The search covered 9 films with (100) faces, and the aim was a minimum direct gap of 1.76 eV, within 0.04 eV. The minimum direct gap was obtained for each candidate in turn with PBE in VASP. Earlier calculations had already given the mean nearest-neighbour distance for every candidate. These values are collected below.

\begin{tabular}{lrrr}
\hline
candidate & crystal structure & film & mean nearest-neighbour distance (Å) \\
\hline
Ta2O5(100) & Pmmn & 9.7 Å & 1.915 \\
Al5As2P3(100) & – & 8 Å, As at the surface & 2.371 \\
ZrHfS4(100) & I-4m2 & 5.1 Å & 2.425 \\
MgZnTe2(100) & Pmn2\_1 & 6.7 Å & 2.666 \\
KLaTi2O6(100) & I-42m & 8.3 Å & 2.013 \\
TiO2(100) & Pbcn & 4.6 Å & 1.796 \\
Pb5Te4Se(100) & C2/m & 13.2 Å & 3.038 \\
Sc3AlIn2N6(100) & C2/m & 6.8 Å & 2.158 \\
GaIn4As5(100) & Imm2 & 4.3 Å & 2.555 \\
\hline
\end{tabular}

Among films with (100) faces, a larger mean nearest-neighbour distance had mostly gone with a smaller minimum direct gap in earlier results. The choice of candidates followed this trend.

A first calculation, for Al5As2P3(100), gave a minimum direct gap of 1.38 eV.

The result fell short of the target, and a candidate with a smaller mean nearest-neighbour distance was chosen, Sc3AlIn2N6(100) at 2.158 Å. This gave 1.67 eV.

A straight line through the two most recent results met the target at a mean nearest-neighbour distance of about 2.092 Å. Since KLaTi2O6(100) came nearest with 2.013 Å, it was taken next and gave 2.24 eV.

At this stage the search was ended, having found no crystal that met the requirement. The guiding rule, applied to the results so far, called for a mean nearest-neighbour distance between 2.013 Å and 2.158 Å. The untried candidates were examined and none lay within those bounds. Sc3AlIn2N6(100) had given the nearest result, with 1.67 eV.